Using PBEsol in GPAW 26.7.0, we look for the pressure that gives BAs (zinc blende) a minimum direct gap of 3.387 eV, within 0.006 eV. For this question the available settings are 0, 4, 8, 12 and 16 GPa, and the answer must be drawn from among them.

At 12 GPa, the starting point, the result is 3.358 eV. Too low, then. To learn which way the value moves, a second run is made at 4 GPa, yielding 3.294 eV.

By a linear estimate from the two latest runs the target lies at about 15.6 GPa, so the next run is made at 16 GPa, the nearest setting available. It gives 3.388 eV. That is within the tolerance, and the search stops here.

Taken together, the runs just described form the sequence shown in the table below.

| pressure (GPa) | minimum direct gap (eV) |
|---|---|
| 12 | 3.358 |
| 4 | 3.294 |
| 16 | 3.388 |